Screening crystals of space group P-43m for a target band gap

Among 11 crystals of space group P-43m, we search for one with a band gap of 2.8 eV, within 0.1 eV. Candidates are calculated one at a time with HSEsol in VASP 6.6.1. Before the calculations, each structure was relaxed with PBE.

The candidates, with their known mean atomic mass:

| candidate | mean atomic mass (u) |
|---|---|
| Mg4HfN4 | 36.86 |
| GaIn3N4 | 58.78 |
| Zn4SeS3 | 54.58 |
| In4SbAs3 | 100.73 |
| Ga3InAs4 | 77.96 |
| Mg4ZrN4 | 27.16 |
| Mg4SnN4 | 30.22 |
| NbTl6AsSe8 | 126.62 |
| GeC7 | 19.59 |
| Mg4TiN4 | 22.35 |
| Zn4Se3S | 66.31 |

The choice is guided by earlier results for crystals of space group P-43m: where the mean atomic mass is higher, the band gap is mostly smaller.

The band gap of GaIn3N4, the first candidate, comes out as 0.8 eV.

The result is too low. Next is GeC7, whose mean atomic mass is lower (19.59 u), giving 3.4 eV.

A straight line through the last two points meets the target at a mean atomic mass of about 28.63 u, so Mg4ZrN4 (27.16 u) is next. It gives 3.5 eV.

With Mg4ZrN4, the result moved away from the target despite its mean atomic mass. The mean atomic mass is thus only a partial guide, and the search proceeds. To lower the result, Zn4SeS3 is chosen for its higher mean atomic mass of 54.58 u. It gives 2.8 eV.

With the target of 2.8 eV met within tolerance, this crystal ends the search. In total, four runs were made.